## Target minimum direct gap for MgO (rock salt): search over strain along [110] under uniaxial stress

For MgO (rock salt), the strain along [110] under uniaxial stress giving a minimum direct gap of 6.71 eV within 0.01 eV is located by calculations with G0W0@PBE in ABINIT 10.8.3. Prior to these calculations, the structures were relaxed with PBE. Calculations are available only at the following settings: -1.5, -0.75, 0, +0.75 and +1.5 %.

The search starts at 0 %, with a result of 6.90 eV. This is above the target, and a single run does not show which way to go, so a second run is made at -0.75 %. It gives 6.93 eV. Since the result moved away from the target, the next setting, +0.75 %, lies on the other side. It gives 6.80 eV. A straight line through the last two runs reaches the target at about +1.79 %. The nearest available setting is +1.5 %, which gives 6.70 eV. This is within the tolerance, and the search was stopped after four runs.

For reference, the runs are tabulated below in the order in which they were made.

| strain (%) | minimum direct gap (eV) |
|---|---|
| 0 | 6.90 |
| -0.75 | 6.93 |
| 0.75 | 6.80 |
| 1.5 | 6.70 |